We look for a crystal with a band gap of 1.3 eV, within 0.1 eV, among 8 films that contain aluminium. Candidates are calculated one at a time with PBE, using VASP.

The following table gives the mean nearest-neighbour distance of the candidates, based on earlier calculations.

| candidate | crystal structure | film | mean nearest-neighbour distance (Å) |
|---|---|---|---|
| Mg2Sc4Al3(11-20) | – | 7 Å, Mg at the surface | 2.9009 |
| AlInCu(110) | – | 9 Å, In at the surface | 2.6209 |
| AlAg(11-20) | WC type | 7.4 Å | 2.7152 |
| Al4GaSbAs4(11-20) | R3m | 4.1 Å | 2.4457 |
| Al5As4P(11-20) | R3m | 6.0 Å | 2.4313 |
| Al2GaB3P3N3(10-10) | P31m | 9.6 Å | 1.7241 |
| AlGaCu2O4(010) | C2/m | 7.4 Å | 1.8650 |
| TiAlCo2(110) | P4/mmm | 6.2 Å | 2.4603 |

Among films that contain aluminium, a larger mean nearest-neighbour distance has mostly gone together with a smaller band gap in earlier results, and the search uses this to choose the next candidate.

Starting with AlInCu(110), the calculated band gap is 0.0 eV. Since the value is too low, the next choice is AlGaCu2O4(010), with a smaller mean nearest-neighbour distance of 1.8650 Å. The result is 0.8 eV. That is too low. A candidate with a smaller mean nearest-neighbour distance is needed, so Al2GaB3P3N3(10-10) (1.7241 Å) comes next and gives 1.6 eV. Summary of the search: no match was found. The mean nearest-neighbour distance of the wanted crystal is expected to lie between 1.7241 Å and 1.8650 Å, based on the values obtained so far and the selection rule. The untried candidates all fall outside this range. The closest computed value is 1.6 eV, for Al2GaB3P3N3(10-10).